Search over biaxial strain in its plane for NbW2S6 (single layer): the density of states near the Fermi level should come to 0.373 states/eV per atom within 0.009 states/eV per atom. Calculations: PBE, GPAW 26.7.0. Geometry relaxation was done separately, with PBEsol. Calculations can be done at -2, -1, 0, +1 and +2 % only.

Run 1 at 0 % yields 0.351 states/eV per atom. This is too low, but one point gives no direction. Trying −2 %, which gives 0.453 states/eV per atom.

The results at −2 % and 0 % lie on either side of the target. −1 % lies between them and gives 0.397 states/eV per atom. Neither −1 % nor 0 % gives a result within the tolerance, although the target of 0.373 states/eV per atom lies between them and no setting lies between the two. The nearer result comes from 0 %: 0.351 states/eV per atom. Interpolating linearly gives roughly −0.5 % for the setting that would hit the target.